Tuning In3SbAsP (Imm2) to a wanted mean nearest-neighbour distance by varying the biaxial strain in the (100) plane

At what biaxial strain in the (100) plane does In3SbAsP (Imm2) reach a mean nearest-neighbour distance of 2.673 Å, to within 0.001 Å? Calculations with PBE in VASP can settle this. For this one, runs can be done at -0.75, 0, +0.75 and +1.5 % and nowhere in between.

At +1.5 % the result is 2.695 Å. At this point the result is too high. The physics helps here: stretching a crystal usually moves its atoms apart. So +0.75 % is the sensible next step, and it returns 2.688 Å. A linear estimate from the last two runs says about -0.86 %. So the next run is at -0.75 %, the nearest available, giving 2.673 Å. That is within the tolerance, so the search stops here.